Films with (001) faces that contain phosphorus: picking a crystal by its work function

The search covers 11 films with (001) faces that contain phosphorus. The goal is a work function of 4.883 eV within 0.030 eV, calculated for each candidate in turn with PBEsol in Quantum ESPRESSO.

For each candidate we already know the mean nearest-neighbour distance from previous calculations, as the table shows.

| candidate | crystal structure | film | mean nearest-neighbour distance (Å) |
|---|---|---|---|
| Hg2P3Cl(001) | C2/c | 15.0 Å | 2.382 |
| FeCoP(001) | Pnma | 9.7 Å | 2.167 |
| SrSnP(001) | P4/nmm | 8.9 Å | 2.621 |
| YP(001) | rock salt | 16.8 Å | 2.773 |
| MoP4(001) | C2/c | 10.8 Å | 2.221 |
| LaP(001) | rock salt | 12.0 Å | 2.921 |
| WP(001) | Pnma | 9.3 Å | 2.437 |
| Co2P(001) | Pnma | 9.8 Å | 2.167 |
| SiP2(001) | Pa-3 | 8.5 Å | 2.211 |
| Cd2P3I(001) | C2/c | 14.7 Å | 2.460 |
| Co4BP3(001) | – | 11 Å, B at the surface | 2.118 |

For films with (001) faces that contain phosphorus, previous calculations show that mean nearest-neighbour distance and work function mostly move in opposite directions. A larger mean nearest-neighbour distance thus points to a smaller work function, and we choose accordingly. The first candidate is SiP2(001), and its work function comes out as 4.984 eV. That is too high, so the next candidate has a larger mean nearest-neighbour distance: MoP4(001), with 2.221 Å. It gives 4.899 eV. That matches the target of 4.883 eV, and the search ends after two runs.